### ZrTiPb2O6 (Pmm2): setting the density by biaxial strain in the (100) plane

Using SevenNet with SevenNet-0, we look for the biaxial strain in the (100) plane at which the density of ZrTiPb2O6 (Pmm2) comes to 7.882 g/cm³, to within 0.010 g/cm³. Runs are possible only at -2.25, -1.5, -0.75 and 0 %.

The search begins at 0 %, with a result of 7.664 g/cm³. It is known that stretching a crystal usually lowers its density. With the current value too low, that points to -0.75 %, and the run there gives 7.734 g/cm³. Drawing a straight line through the last two points puts the target near -2.34 %, so -2.25 % comes next and gives 7.877 g/cm³. The target of 7.882 g/cm³ is met within the tolerance, and the search is complete after three runs.